Adjusting biaxial strain in the (001) plane to reach a chosen band gap in PtS (P4_2/mmc)

The band gap of PtS (P4_2/mmc) should come to 0.22 eV (tolerance 0.01 eV). The biaxial strain in the (001) plane is varied, and each setting is calculated with AM05 in SIESTA 5.4.2. The available settings are -3, -2, -1 and 0 %, and no others can be run.

First run at -1 %: 0.28 eV. Since the value is too high and the trend is unknown, a test run follows at -3 %: 0.19 eV.

Straight-line estimate: -2.3 %. The run at -2 %, nearest to it, yields 0.24 eV. Between -3 % and -2 % the result passes 0.22 eV, yet both miss the tolerance. There is no setting in between. Best available: -2 %, giving 0.24 eV. By a straight line between the two, the target would be reached at roughly -2.4 %.